**Setting the effective hole mass of HfTiSiSnO8 (I-4m2) by pressure**

At what pressure does the effective hole mass of HfTiSiSnO8 (I-4m2) reach 1.43 mₑ, within 0.01 mₑ? Calculations with r2SCAN in the unnamed code answer this. The available settings are 0, 4, 8, 12 and 16 GPa. No others can be computed.

Start at 16 GPa. This gives 1.40 mₑ.

The result is too low, and the first run sat at the edge of the range. So only one direction is left. Running 12 GPa gives 1.43 mₑ. The target is 1.43 mₑ, and this result lies within the tolerance. We stop here.